## Which crystal fits? A target effective hole mass among crystals that contain aluminium

There are 10 crystals that contain aluminium to choose from. We look for one with an effective hole mass of 0.96 mₑ, within 0.03 mₑ. The effective hole mass is calculated with mBJ in VASP, one candidate at a time. Structure relaxation was done separately, with r2SCAN.

For each candidate, the minimum direct gap is already known from previous calculations. The table collects them.

| candidate | structure | minimum direct gap (eV) |
|---|---|---|
| Al2PN | R3m | 0.394 |
| Al4Ga2AsP5 | Cm | 2.341 |
| GaAlP2 | Cm | 2.513 |
| BeAl2SiAs4 | I-42m | 1.869 |
| Al2TeSe4 | I4/m | 2.191 |
| AlGaInSb3 | P3m1 | 0.485 |
| AlBN2 | P3m1 | 5.550 |
| Y2Sc2AlN5 | C2/m | 1.990 |
| AlGaIn2Sb4 | P-4m2 | 0.719 |
| AlIn2As3 | Imm2 | 1.183 |

Earlier data on crystals that contain aluminium help here. In these, the effective hole mass is mostly larger where the minimum direct gap is larger. This tells us which candidate to try.

Al4Ga2AsP5 is calculated first. Its effective hole mass is 0.39 mₑ. This is too low. So we pick a crystal with a larger minimum direct gap: AlBN2, with 5.550 eV. It gives 0.98 mₑ. The result is close enough to the target. This crystal is the answer.